Setting the volume per atom of CdS (zinc blende) by adjusting the biaxial strain in the (001) plane

The target is a volume per atom of 26.064 Å³ for CdS (zinc blende), with a tolerance of 0.010 Å³, and the setting to be varied is the biaxial strain in the (001) plane. The calculations are done with PET-OMat-S in UPET 0.3.1. It should be kept in mind that the runs are restricted to the settings -1.5, -1, -0.5 and 0 %.

At 0 %, the first run gives a value of 26.145 Å³. Stretching a crystal usually gives it more volume, as is known from physics. With the current value too high, this fixes the side on which the next setting lies, and -1 % was therefore run. Its result was 25.972 Å³. A straight line through the last two results reaches the target at about -0.47 %. The nearest available setting is -0.5 %, which gives 26.058 Å³. This is close enough to the target to end the search, which took three runs in total.